**Matching a wanted electron affinity within a set of films with (11-20) faces that contain arsenic**

Here we have 15 films with (11-20) faces that contain arsenic. We want one whose electron affinity is 3.917 eV, give or take 0.050 eV. The runs use HSE06 in VASP, one candidate at a time. The crystal structures were relaxed beforehand with LDA. We already have the band gap for all candidates from earlier calculations. They are listed below.

\begin{tabular}{lrrr}
\hline
candidate & crystal structure & film & band gap (eV) \\
\hline
InAgAsI(11-20) & R3m & 8.6 Å & 2.113 \\
CaBe2As2(11-20) & P-3m1 & 5.7 Å & 1.328 \\
B2SbAs(11-20) & R3m & 7.0 Å & 1.007 \\
Zn2AsBr(11-20) & R3m & 6.1 Å & 2.321 \\
AlB3As2P2(11-20) & R3m & 8.5 Å & 1.115 \\
Al2SbAs(11-20) & R3m & 14.6 Å & 1.075 \\
Al3GaAsP3(11-20) & R3m & 9.7 Å & 1.559 \\
AlInAsP(11-20) & R3m & 4.0 Å & 2.591 \\
Al3BAs4(11-20) & R3m & 9.6 Å & 1.169 \\
GaInAsP(11-20) & R3m & 6.1 Å & 0.882 \\
Al2BiAs(11-20) & R3m & 8.4 Å & 1.208 \\
Ga4SbAsP2(11-20) & – & 8 Å, As at the surface & 1.590 \\
GaAlAs2(11-20) & R3m & 8.0 Å & 1.682 \\
AlGaSbAs(11-20) & P3m1 & 8.3 Å & 1.629 \\
In3AsP2(11-20) & P3m1 & 4.2 Å & 2.339 \\
\hline
\end{tabular}

Earlier results hold a useful hint for films with (11-20) faces that contain arsenic. Those with a larger band gap tend to have a smaller electron affinity. So the band gap guides the search. We begin with Al3GaAsP3(11-20) and obtain 4.403 eV. The result is too high. A crystal with a larger band gap should help. We choose Zn2AsBr(11-20), at 2.321 eV, and get 3.461 eV. Linear estimate puts the band gap at about 1.952 eV, so InAgAsI(11-20) (2.113 eV) is next. It gives 3.673 eV. The straight line through the last two results reaches the target at a band gap of about 1.874 eV, and GaAlAs2(11-20) (1.682 eV) is closest among those left. It gives 3.896 eV. The result is close enough to 3.917 eV, and the search stops here.